Runs with r2SCAN in the unnamed plane-wave code are used to pin down the biaxial strain in its plane at which the mean nearest-neighbour distance of Mo2Te3S (single layer) equals 2.583 Å, to within 0.002 Å. Worth bearing in mind that runs are limited to 0, +1.2, +2.4 and +4.8 %.

At 0 % the calculation returns 2.566 Å. Because stretching a crystal usually moves its atoms apart, and the current value is too low, +1.2 % is the setting to try next. It gives 2.574 Å. A straight line through the last two runs reaches the target at about +2.6 %. The nearest setting available is +2.4 %, which gives 2.583 Å. This meets the target of 2.583 Å to within the tolerance, and the search ends.